At what biaxial strain in the (0001) plane does LiNb2AgO6 (R3) attain a density of 5.37 g/cm³, to within 0.01 g/cm³? Calculations with PET-OMAD-S in UPET 0.3.1 are used to answer this. Within this study, a crystal can be evaluated at 0, +1.2, +2.4 and +3.6 % only.

The initial setting is 0 %. This gives 5.45 g/cm³. The result up to this point is too high. Given that stretching a crystal usually lowers its density, the setting +2.4 % is examined next. It gives 5.32 g/cm³.

According to a linear estimate based on the last two runs, the target should be met at about +1.5 %. At +1.2 %, the nearest setting that can be used, the result is 5.38 g/cm³. This is within the tolerance around the target, and no further runs are needed. The search required three runs in total.